At which biaxial strain in the (0001) plane does the volume per atom of ScZnAlO4 (R3m) come to 10.40 Å³, within 0.02 Å³? Calculations with LDA in VASP are used to answer this. Only the following settings can be computed: -1.5, -0.75, 0, +0.75 and +1.5 %.

The initial run is at 0 %. It gives 10.50 Å³. The value so far is too high. Since stretching a crystal usually gives it more volume, the next setting is -1.5 %, which gives 10.32 Å³. From a straight line through the two latest points, the target lies at about -0.83 %. At -0.75 %, the nearest setting, the result is 10.41 Å³. With this result the target of 10.40 Å³ is met within the tolerance, after three runs in total.